The question is at which strain along [001] under uniaxial stress the minimum direct gap of Ga2InN3 (I-4m2) reaches 0.693 eV, within 0.006 eV, and PBEsol calculations in VASP 6.6.1 are used to find it. The calculations can only be done at -2, -1, 0, +1 and +2 %, not at values in between.

The first run, at 0 %, gives 0.660 eV. The value is below the target. With only one run there is no way to know which direction helps, so a second calculation at −2 % follows and yields 0.720 eV. A linear estimate from the last two results points to roughly −1.1 %. Running at −1 %, the nearest setting to that, gives 0.691 eV. This is close enough to the target of 0.693 eV, and the search ends after three runs.